In this part we want to find which of 10 crystals that contain barium has a formation energy of −2.7701 eV/atom, within 0.0900 eV/atom. The formation energy is calculated for one candidate at a time with WC in SIESTA 5.4.2.

Earlier calculations give us the volume per atom of each candidate, listed in the following table.

| candidate | volume per atom (Å³) |
|---|---|
| BaSrZr2O6 (Fm-3m) | 14.4 |
| BaSrTi2O6 (Cm) | 12.2 |
| BaZnO2 (Cmcm) | 15.3 |
| BaGeO3 (P2_12_12_1) | 16.8 |
| BaYMg4 (P-6m2) | 28.3 |
| Ba2MnCoO5 (P4/mmm) | 13.3 |
| Ba2NbSnO6 (I4/m) | 14.8 |
| Ba2SnPbO6 (Fm-3m) | 15.3 |
| BaSrZr2O6 (Cmmm) | 14.3 |
| BaS3 (P-42_1m) | 23.9 |

Earlier results for crystals that contain barium show that those with a larger volume per atom mostly have a higher formation energy. We used this to guide which candidate to try.

We started with BaS3, which gives −1.3057 eV/atom. This is too high, so next we tried a crystal with a smaller volume per atom: BaGeO3, whose volume per atom is 16.8 Å³. It gives −2.3559 eV/atom. The linear estimate from the last two results is a volume per atom of about 14.0 Å³. We chose BaSrZr2O6 (Cmmm), the nearest of those left at 14.3 Å³, and got −3.5779 eV/atom. The value is below the target, so we picked BaZnO2, which has a larger volume per atom (15.3 Å³). Its result is −2.2327 eV/atom. From a straight line through the last two results, the target lies at a volume per atom of about 14.9 Å³. The nearest candidate left is Ba2NbSnO6, with 14.8 Å³, giving −2.7619 eV/atom. This matches −2.7701 eV/atom within the tolerance, so the search is over.